### Tuning the lattice parameter a of H4SeCN2 (Pmc2_1) by pressure

The lattice parameter a of H4SeCN2 (Pmc2_1) should reach 8.435 Å within 0.020 Å. The pressure is varied to find the point. Method: rVV10, program: VASP 6.6.1. Calculations can be done for 0, 1, 2 and 3 GPa and for no other settings.

At 0 GPa, the first calculation gives 8.767 Å. Current value: too high. Since pressure usually shortens the lattice parameters, the search moves toward 1 GPa. The run at 1 GPa gives 8.574 Å. The last two points on a straight line give about 1.7 GPa for the target. The run goes to 2 GPa, the nearest option, and gives 8.441 Å. The target was 8.435 Å. This result is within the tolerance. No further runs are needed.